Target: a mean nearest-neighbour distance of 2.625 Å ± 0.030 Å, among 14 crystals of space group I-4m2 that contain silicon. Each mean nearest-neighbour distance is calculated individually with PET-OMat-S in UPET. The candidates and their known mean atomic masses are listed here.

| candidate | mean atomic mass (u) |
|---|---|
| Si6GeC7 | 23.23 |
| Si4Ge5Sn | 59.42 |
| VFeNiSi | 48.39 |
| SiGe5 | 65.21 |
| Si2GeC3 | 27.47 |
| Si4SnC5 | 29.11 |
| GaSi | 48.90 |
| CoNi2Pd3Si3 | 64.43 |
| YFeNiSi2 | 51.92 |
| Si6PbC7 | 32.84 |
| LaCoAgSi2 | 72.38 |
| Si6SnC7 | 26.52 |
| TiSi4C5 | 22.03 |
| Si2Ge3Sn | 65.46 |

Earlier results for crystals of space group I-4m2 that contain silicon show that those with a higher mean atomic mass mostly have a larger mean nearest-neighbour distance. This guides the choice of the next candidate.

For TiSi4C5, the first candidate, the calculated mean nearest-neighbour distance is 1.912 Å. The value falls short. SiGe5, with a higher mean atomic mass of 65.21 u, is tried next and gives 2.464 Å. The result is below the target. We move to a higher mean atomic mass and try LaCoAgSi2 (72.38 u), which gives 2.614 Å. This crystal meets the target of 2.625 Å within tolerance, so the search stops.